The density of GePb3C2 (P3m1) is to be brought to 8.84 g/cm³, within 0.01 g/cm³. The required strain along [0001] under uniaxial stress is found by runs with PBEsol, done in Quantum ESPRESSO 7.5. Calculations can be carried out at 0, +1.5, +3 and +4.5 %, and at no other settings.

The search is started at +4.5 %. The result is 8.77 g/cm³. +3 % is chosen next. The reason is that the current value is too low and stretching a crystal usually lowers its density. The run at +3 % gives 8.81 g/cm³. From a linear estimate, the target is expected near +1.9 %. So +1.5 % is used, as the closest setting. The result is 8.84 g/cm³. The tolerance is met, so no further runs are needed.